Finding the strain along [0001] under uniaxial stress that gives NiAs (NiAs type) a target product of resistivity and mean free path

You vary the strain along [0001] under uniaxial stress for NiAs (NiAs type) until its product of resistivity and mean free path comes to 7.891 ×10⁻¹⁶ Ω m² within 0.007 ×10⁻¹⁶ Ω m². The calculations run in the unnamed plane-wave code with PBEsol. For this task, you pick your runs from -1.5, -0.75, 0, +0.75 and +1.5 % and from nothing else.

The first run, at +0.75 %, gives 8.119 ×10⁻¹⁶ Ω m². That is too high, and one run does not show which way to go, so the second run uses +1.5 %. It gives 8.182 ×10⁻¹⁶ Ω m².

From a linear estimate, the target lies at about -1.96 %. You run the nearest setting, -1.5 %, which gives 7.887 ×10⁻¹⁶ Ω m². The run at -1.5 % gives 7.887 ×10⁻¹⁶ Ω m², close enough to 7.891 ×10⁻¹⁶ Ω m². You stop here after three runs.